In this exercise, we look for the biaxial strain in the (0001) plane at which Mg3Sb2 (P-3m1) has a volume per atom of 25.311 Å³, to within 0.040 Å³. The calculations use r2SCAN in VASP. You can only run the calculation at the following settings: -2.25, -1.5, -0.75 and 0 %.

Our first run is at 0 %. The result is 26.169 Å³. The current value is too high. We know that stretching a crystal usually gives it more volume. That points to -0.75 % as the next setting, and it gives 25.875 Å³. Fitting a straight line through the last two runs gives about -2.19 % for the target. The next run is therefore at -2.25 %, the nearest available setting, and gives 25.288 Å³. This is within the tolerance, so the search ends here.